### Finding the biaxial strain in its plane that gives SnO (single layer) the wanted ionisation energy

We want to find the biaxial strain in its plane at which SnO (single layer) has an ionisation energy of 5.48 eV, give or take 0.01 eV. To find it, we run PBEsol in GPAW 26.7.0. The set of possible runs is limited to 0, +1, +2 and +4 %.

Starting at 0 %, the result is 5.54 eV. So the opening run was at the edge of the range, and it gave too high a value. There is no room to go further out, which means every remaining candidate is on one side. We take +2 % next and get 5.42 eV.

If we draw a straight line through the last two runs, it reaches the target at about +1.0 %. The nearest setting we can use is +1 %, and that gives 5.48 eV. That meets the target of 5.48 eV within the tolerance. The search took three runs in total.

Putting it all together, this table shows each run in the sequence we did them.

```
strain (%)  ionisation energy (eV)
0                             5.54
2                             5.42
1                             5.48
```